We wish to know the share of Se replaced by S at which the volume per atom of Zn2TeSe (P-4m2) comes to 25.29 Å³, give or take 0.10 Å³. Calculations with PBE+D4, carried out in CP2K 2026.2, will settle the question. The calculations can be carried out only at the following settings: 0, 25, 50, 75 and 100 %.

A first calculation at 0 % yields 25.73 Å³.
The opening run, at an extreme setting, gave too high a value. That leaves settings on a single side. Next is 50 %, with a result of 24.75 Å³.
The straight line through the last pair of points crosses the target at about 22 %, so the next run is at 25 %, the nearest setting. It yields 25.23 Å³.
That result is close enough to the target of 25.29 Å³, and the search ends after three runs.